For SrCaHf2O6 (P4/mmm), the volume per atom depends on the pressure. Using PBE in VASP, we search for the pressure that gives 13.539 Å³, within 0.040 Å³. Consider only 0, 3, 6 and 12 GPa, since runs at any other setting are not possible here.

The run at 0 GPa returns 13.985 Å³. The value so far is too high. Since pressure lowers the volume per atom, the next setting is 3 GPa. It gives 13.743 Å³. A linear estimate based on the last two runs gives about 5.5 GPa. At 6 GPa, the nearest available setting, the result is 13.521 Å³. The tolerance is satisfied, and the search is complete.